Screening crystals of space group C2 for a target band gap

Task: find which of 11 crystals of space group C2 has a band gap of 1.26 eV, within 0.10 eV. The band gap is calculated for one candidate at a time with PBEsol in VASP 6.6.1.

From earlier calculations, the candidates have the following values of formation energy:

| candidate | formation energy (eV/atom) |
|---|---|
| Sn2CO6 | −1.309 |
| Pb3P2O8 | −1.964 |
| LaYTa2O8 | −3.337 |
| MgZn3Te2Se2 | −0.633 |
| ScInSi2O7 | −2.808 |
| AlGa3Ag4Te4Se4 | −0.333 |
| W3Si5Ge | −0.291 |
| Ga4Ag2As2Se3S | −0.371 |
| GeSnSe2S2 | −0.286 |
| Ti2FeSeS2 | −1.006 |
| K2Ag2SiGeO6 | −1.590 |

Earlier results for crystals of space group C2 indicate that those with a higher formation energy mostly have a smaller band gap, and the search uses this. Run 1: Ti2FeSeS2, giving 0.00 eV. Too low. A candidate with a lower formation energy is next, Pb3P2O8 (−1.964 eV/atom), which gives 3.62 eV. Linear estimate: formation energy of about −1.339 eV/atom. Nearest remaining candidate: Sn2CO6 (−1.309 eV/atom), giving 1.22 eV. With this crystal the target 1.26 eV is met, and the search ends after three runs.